Locating the strain along [1-100] under uniaxial stress at which GaInSeS (P-6m2) attains a given minimum direct gap

Using VASP with PBE+D3(BJ), we determine the strain along [1-100] under uniaxial stress at which the minimum direct gap of GaInSeS (P-6m2) comes to 0.74 eV, allowing a tolerance of 0.01 eV. Runs are limited to -3, -2, -1 and 0 %, and no intermediate settings are available.

At 0 %, the starting point, the result is 0.60 eV. A value that is too low at the outermost setting leaves only one direction for the search. The next run therefore used −2 %, and the value obtained was 0.74 eV. This agrees with the target of 0.74 eV within the tolerance, and the search ends after two runs.